Searching sulfur-doped crystals that contain phosphorus for a target maximum gap near the Fermi level

Which of 12 sulfur-doped crystals that contain phosphorus has a maximum gap near the Fermi level of 1.30 eV, within 0.03 eV? You calculate the maximum gap near the Fermi level for one candidate at a time with PBEsol in GPAW. The following table shows, for each candidate, the change in volume per atom that earlier calculations report.

```
candidate    crystal structure                                                               defect  change in volume (%)
Al4AsP3                    R3m                                            S-doped, cell of 32 atoms                  −1.2
Zn2PI                      R3m                                            S-doped, cell of 28 atoms                  −0.5
AlP                       Imm2     S-doped, −1% biaxial strain in the (110) plane, cell of 32 atoms                  −0.1
Al2AsP                     R3m  S-doped, +1.2% biaxial strain in the (0001) plane, cell of 28 atoms                  −0.9
Al3In2As3P2                R3m                                            S-doped, cell of 30 atoms                   0.1
B6AsP5                      Cm                                            S-doped, cell of 24 atoms                  −0.2
Al4As3P                   Pmm2   S-doped, −2.4% biaxial strain in the (001) plane, cell of 32 atoms                  −0.1
BP                 zinc blende                                            S-doped, cell of 32 atoms                  −0.3
B3PN2                       Cm                                            S-doped, cell of 36 atoms                   3.5
AlInP2                     R3m                                            S-doped, cell of 28 atoms                   0.1
AlIn3As2P2                Cmm2                                            S-doped, cell of 32 atoms                   0.2
Al5AsP4                  I-4m2                                            S-doped, cell of 30 atoms                  −0.6
```

We pick candidates with a simple rule that holds for sulfur-doped crystals that contain phosphorus: a larger change in volume per atom usually comes with a smaller maximum gap near the Fermi level.

The first candidate is S-doped B6AsP5, and its maximum gap near the Fermi level comes out as 0.90 eV.

Since the value falls short of the target, S-doped Al4AsP3 comes next, with a smaller change in volume per atom of −1.2 %. It gives 1.30 eV.

That matches the target of 1.30 eV, and the search ends after two runs.